This part looks for the biaxial strain in the (0001) plane that gives BiBr3 (P6_322) a band gap of 2.125 eV, within 0.010 eV. All runs use r2SCAN+D3(BJ) in GPAW 26.7.0. Calculations are only available at the following settings: -4.5, -3, -1.5 and 0 %.

The starting point is 0 %, with a result of 2.243 eV.

A first run at the outermost setting gave a value that was too high. The only way to go from there is toward the other end, so we tried -3 % next and got 2.123 eV.

This meets the target of 2.125 eV within the tolerance, so no further runs are needed.

If we interpolate between the runs, the value of exactly 2.125 eV lies at about -2.95 %.